Using r2SCAN in GPAW, we searched for the strain along [100] under uniaxial stress giving a density of states near the Fermi level of 0.53 states/eV per atom for Ti2NbWO8 (Immm), to within 0.01 states/eV per atom. Runs were possible only at 0, +1.5, +3 and +4.5 %.

At 0 %, the first result was 0.51 states/eV per atom. With the first run at one end of the range and its value too low, the remaining settings all lay on one side. We ran +1.5 % next and obtained 0.54 states/eV per atom. This was within the tolerance, and the search ended after two runs.